# A target band gap among crystals that contain silicon

The search covers 10 crystals that contain silicon and seeks a band gap of 0.748 eV, within 0.100 eV. The band gap of each candidate is calculated separately with optB88-vdW in SIESTA. The crystal structures used in these calculations had previously been relaxed with r2SCAN.

The table below lists each candidate together with its mean atomic mass, which is known beforehand.

| candidate | structure | mean atomic mass (u) |
|---|---|---|
| ZrTaSi | Ima2 | 100.09 |
| ZrWSi2 | P-6m2 | 82.81 |
| V2Si2O7 | Fd-3m | 24.55 |
| Si5GeN8 | I-4 | 23.22 |
| TiSiSn2O8 | P3m1 | 36.78 |
| TiTaSi | Ima2 | 85.63 |
| TaNbSi | Ima2 | 100.65 |
| HfIn2SiO7 | Cm | 49.84 |
| HfTiTa2Si8 | Cm | 67.74 |
| SiGe | zinc blende | 50.36 |

Among crystals that contain silicon, a higher mean atomic mass mostly goes with a smaller value of band gap, according to earlier results. The search makes use of this.

First, ZrTaSi is calculated, giving a band gap of 0.000 eV.

The result lies below the target. The search therefore moves to TiTaSi, whose mean atomic mass is lower at 85.63 u, and obtains 0.000 eV.

Because the result is too low, HfTiTa2Si8 is calculated next. Its mean atomic mass of 67.74 u is lower, and it yields 0.000 eV.

Too low a value calls for a lower mean atomic mass, so SiGe (50.36 u) follows. It gives 0.695 eV.

With this result the search for a crystal matching 0.748 eV is complete.